The question is which thickness of a film with (001) faces brings the mean nearest-neighbour distance of NiPd (C2/m) to 2.5018 Å, within 0.0001 Å. It is answered by PBEsol calculations carried out with the unnamed plane-wave code. Runs are available at 4.3, 8.6, 13 and 17.3 Å and at no intermediate or further settings.

The run at 4.3 Å is the first and gives 2.4478 Å. With the first run at the edge of the range giving too low a value, the search could only move in one direction. 8.6 Å was therefore used next and gave 2.4937 Å.

Since the value moved toward the target but did not reach it, the next run is at 13 Å, further in the same direction. It gives 2.5019 Å. This meets the target within the tolerance. The search stops here, with three runs made in total.